The task is to identify, among 10 crystals of space group I-4m2, one with an isotopically pure lattice thermal conductivity at 300 K of 64 W/(m K) within 2 W/(m K). Calculations with PET-MAD-S 1.6+D3(BJ) in UPET are carried out for one candidate at a time.

The table below gives the known mean atomic mass for every candidate.

```
candidate  mean atomic mass (u)
Ga3In2N5                   50.9
AlB2Sb3                    69.0
AlIn2Sb3                  103.7
Ga3In2P5                   59.4
ZrHfSi2O8                  37.8
Ga3In2As5                  81.3
Mg3Te2S                    60.0
Al3Sb2P                    59.2
Cd3Te2S                   104.1
Ga3In2Sb5                 104.8
```

For crystals of space group I-4m2, a higher mean atomic mass has mostly been accompanied by a lower isotopically pure lattice thermal conductivity at 300 K in earlier results. This relation is used to direct the search.

The first candidate is Cd3Te2S, whose isotopically pure lattice thermal conductivity at 300 K comes out as 3 W/(m K).

Because the result is too low, a candidate with a lower mean atomic mass followed, namely Ga3In2N5 with 50.9 u. The calculated value is 86 W/(m K).

Joining the last two results by a straight line gives a mean atomic mass of about 65.0 u for the target. Among those left, AlB2Sb3 (69.0 u) is nearest, and its result was 65 W/(m K).

This crystal is therefore the one sought, and the search is concluded after three runs.